Strain along [001] under uniaxial stress as a means of setting the volume per atom of FeCoNi2 (Pmm2)

For FeCoNi2 (Pmm2), the strain along [001] under uniaxial stress is sought that yields a volume per atom of 11.108 Å³, with a tolerance of 0.005 Å³. Answers are obtained from PBE calculations carried out with VASP. Calculations could be carried out only at -1, -0.5, 0, +0.5 and +1 %.

We begin at +0.5 %, which gives 11.128 Å³. The current value is too high. As stretching a crystal usually gives it more volume, the appropriate next setting is -0.5 %, for which the calculation returned 11.081 Å³. A straight line through the last two runs reaches the target at approximately +0.07 %. The nearest available setting, 0 %, gives 11.105 Å³. This value lies within the tolerance, and the search therefore ends after three runs.